Selecting a candidate by elastic constant C11 from crystals that contain aluminium

Using VASP 6.6.1 with PBE, 8 crystals that contain aluminium are screened one at a time for an elastic constant C11 of 151 GPa, within 2 GPa.

Earlier calculations give the formation energy for every candidate, as listed below.

```
candidate              formation energy (eV/atom)
Al5InP6 (P31m)                             -0.558
GaAlP2 (P3m1)                              -0.518
Al4GaSb2As3 (R3m)                          -0.313
AlInCu (half-Heusler)                      -0.027
Sc2AlN3 (P-3m1)                            -1.616
SrZnAlSi2 (P3m1)                           -0.193
SrAlCdSi2 (P3m1)                           -0.130
Al2Ga4As3P3 (P3m1)                         -0.420
```

Within crystals that contain aluminium, the formation energy and the elastic constant C11 have tended to move in opposite directions: those with a higher formation energy mostly have a lower elastic constant C11. This informs the choice. SrZnAlSi2 was calculated first and gives 97 GPa. Since the result falls short, Al2Ga4As3P3 is chosen for its lower formation energy of -0.420 eV/atom. Result: 135 GPa. On a linear estimate, the target corresponds to a formation energy of about -0.516 eV/atom. Running GaAlP2, the closest remaining candidate at -0.518 eV/atom, gives 150 GPa. Since this crystal fits, the search stops after three runs.